At which pressure does the effective electron mass of AlB2N3 (P6_3/mmc) reach 0.44 mₑ, within 0.01 mₑ? Calculations with PBEsol+D3(BJ) in SIESTA 5.4.2 answer this. Geometries come from a prior relaxation with PBE+D3(BJ). The accessible settings are limited to 0, 1.5, 3 and 6 GPa.

Starting at 3 GPa gives 0.52 mₑ. Too high, with no direction known from one run. A second run at 1.5 GPa gives 0.58 mₑ. The last two runs, joined by a straight line, reach the target at about 5.0 GPa. The run at 6 GPa, the nearest setting, yields 0.44 mₑ. The result is within the tolerance, so the search stops here, after three runs.